Finding the share of Au replaced by Pd that gives Au (fcc) the wanted density

For Au (fcc), I'm looking for the share of Au replaced by Pd that gives a density of 14.55 g/cm³ ± 0.20 g/cm³, using PBEsol in Quantum ESPRESSO. Calculations were possible at 0, 12.5, 62.5, 75 and 100 %, and at no other settings.

At 75 % the result is 14.14 g/cm³.
That's too low, and one run doesn't show which way to go, so the next is at 12.5 %. It gives 18.55 g/cm³.
Target is somewhere between 12.5 % and 75 %. Next run at 62.5 %: 15.09 g/cm³.
Neither 62.5 % nor 75 % gets within the tolerance, although the target of 14.55 g/cm³ lies between their results and the two settings are neighbours. Closest result: 14.14 g/cm³, from 75 %. By linear interpolation the target corresponds to about 70 %.